The question was what thickness of a hydrogen-capped film with (110) faces brings the electron affinity of C (diamond) to 0.608 eV, give or take 0.003 eV. I searched for the answer with PBE0@PBE in GPAW. The crystal structures I started from were relaxed with PBEsol. I can't choose the setting freely. The runs can be done at 3.8, 5, 6.3 and 7.5 Å and at no other values.

My first run, at 6.3 Å, gave 0.573 eV.

The result fell short of the target. I needed a second point to find the direction, so I tried 7.5 Å. That gave 0.506 eV.

The last step went the wrong way, so I tried 5 Å on the other side. It gave 0.606 eV.

Close enough to the target, so I stopped here.

Listed in the order I made them, these are all the runs mentioned above.

| thickness (Å) | electron affinity (eV) |
|---|---|
| 6.3 | 0.573 |
| 7.5 | 0.506 |
| 5 | 0.606 |